Selecting from crystals that contain gallium by volume per atom

The candidates are 12 crystals that contain gallium. The goal is a volume per atom of 12.7 Å³, within 0.6 Å³. Each candidate is calculated separately with LAK in VASP.

The table below gives the known mean atomic mass of each candidate.

```
candidate            mean atomic mass (u)
Ga3B2SbAs3N3 (P31m)                  51.6
GaInN2 (P3m1)                        53.1
Ga3InP4 (P-43m)                      56.0
Al3GaSbAs3 (Ima2)                    62.1
GaAlN2 (P3m1)                        31.2
ScGa3N4 (Pm-3m)                      38.8
Al5Ga2In3As10 (Pm)                   68.4
AlGaCo2 (P4/mmm)                     53.6
Ga2Mo3 (P4/mbm)                      85.5
Al3Ga2As2P3 (R3m)                    46.3
GaInP2 (P3m1)                        61.6
Ga2PN (P4/mmm)                       46.1
```

Earlier results for crystals that contain gallium show that those with a higher mean atomic mass mostly have a larger volume per atom. This guides the choice of candidates. The search begins with Ga3InP4, which gives a volume per atom of 22.4 Å³. The value exceeds the target. A crystal with a lower mean atomic mass is chosen next: ScGa3N4, at 38.8 u. It gives 10.2 Å³. From the two latest results, a linear estimate puts the target at a mean atomic mass of 42.3 u. The next candidate is Ga2PN, whose mean atomic mass is 46.1 u. The calculation gives 13.6 Å³. Search outcome: no match. The wanted crystal should have a mean atomic mass between 38.8 u and 46.1 u, according to the results and the rule that guided the search. The remaining candidates all lie outside this range. Of the crystals computed, Ga2PN came closest, with 13.6 Å³.